Which of 9 crystals that contain gallium has a transverse speed of sound of 1.8 km/s, within 0.1 km/s? The transverse speed of sound is calculated for one candidate at a time, with PET-OMat-S in UPET. The table lists the mean atomic mass of all candidates, known beforehand.

\begin{tabular}{lrr}
\hline
candidate & structure & mean atomic mass (u) \\
\hline
YSc3GaN5 & R3m & 36.4 \\
ZnGaCuS3 & Cm & 49.1 \\
Al3GaIn2P6 & Cm & 47.2 \\
Ga4Au & Ccce & 95.2 \\
Ga3Fe3Co4Ni2 & P-3m1 & 60.8 \\
Ga3CoCu & P3m1 & 66.3 \\
Li2AlGaTe4 & Pc & 77.6 \\
Ga2FeNi5N2 & I4/mmm & 51.7 \\
Al5GaAs4P2 & Cm & 47.2 \\
\hline
\end{tabular}

Guide for this search: among crystals that contain gallium, those with a higher mean atomic mass mostly have a lower transverse speed of sound. This comes from earlier results.

The search starts with Ga3CoCu, which gives 2.8 km/s. The result is above the target. Ga4Au has a higher mean atomic mass (95.2 u) and is tried next. It gives 1.3 km/s. The value is too low, so the search moves to a lower mean atomic mass. Li2AlGaTe4 has 77.6 u, and its result is 1.8 km/s. This is the crystal the search was for. The search ends.